### The minimum direct gap of crystals of space group P3m1 and the search for a given value

The question was which of 10 crystals of space group P3m1 has a minimum direct gap of 2.856 eV, within 0.060 eV. The minimum direct gap had to be calculated with G0W0@PBE in ABINIT 10.8.3 for one candidate at a time. All structures had first been relaxed with PBE, and the calculations were made on those. The table below lists the mean atomic mass of each candidate, which was known beforehand:

```
candidate  mean atomic mass (u)
ScGaN2                       36
ZnBeCdS3                     47
Al2GaN3                      28
LaInS3                       70
Al2GaSb3                     81
Al2GaP3                      36
Al2GaAs3                     58
AlIn2P3                      58
LaBiS3                       89
Zn3Se2S                      64
```

Earlier results for crystals of space group P3m1 show that those with a higher mean atomic mass mostly have a smaller minimum direct gap. I used this to guide the choice of candidates.

The first candidate was AlIn2P3, for which the minimum direct gap came out as 1.690 eV. Since this falls short of the target, I turned to a crystal with a lower mean atomic mass, namely ScGaN2 (36 u), and obtained 2.853 eV. This is the crystal I was looking for, so the search ends here.